Among 9 crystals of space group C2/m, we look for a formation energy of -0.525 eV/atom within 0.060 eV/atom, calculating one candidate after another with PBEsol in Quantum ESPRESSO. Known values of the mean nearest-neighbour distance, from earlier calculations, are as follows:

\begin{tabular}{lr}
\hline
candidate & mean nearest-neighbour distance (Å) \\
\hline
Na2MgGeO4 & 2.0457 \\
TiNb4N5 & 2.1404 \\
Si3GeO8 & 1.7782 \\
K3LaY2Te6 & 3.1749 \\
ZrTi7N8 & 2.0905 \\
Y2ScInN4 & 2.3285 \\
Hf4Al6CuAu & 2.6998 \\
W3Mo5 & 2.7132 \\
Al3Cu2AgO6 & 1.8868 \\
\hline
\end{tabular}

For crystals of space group C2/m, earlier results link a larger mean nearest-neighbour distance to a higher formation energy in most cases. Candidates are picked with this in mind.

First, ZrTi7N8: the result is -1.936 eV/atom.

To raise the value, the next candidate has a larger mean nearest-neighbour distance. This is W3Mo5 at 2.7132 Å, giving -0.008 eV/atom.

The straight line through the last two results reaches the target at a mean nearest-neighbour distance of about 2.5462 Å. Next is Hf4Al6CuAu, whose mean nearest-neighbour distance of 2.6998 Å is nearest, and the result is -0.510 eV/atom.

With this, the crystal that was looked for is found.